The aim is to find the share of Ba replaced by Sr at which the mean nearest-neighbour distance of BaO2 (I4/mmm) reaches 1.875 Å, within 0.001 Å. Calculations with r2SCAN in the unnamed plane-wave code are used to answer this. The choice is limited to 25, 50, 75 and 100 %, because runs were possible only at these settings.

A first run at 75 % results in 1.860 Å. Because the value is too low and one run gives no direction, a second calculation is done at 50 %. The result is 1.870 Å. The last step was in the right direction but too short. Continuing to 25 % gives 1.875 Å. The result lies close enough to 1.875 Å to count as a match, and the search stopped here.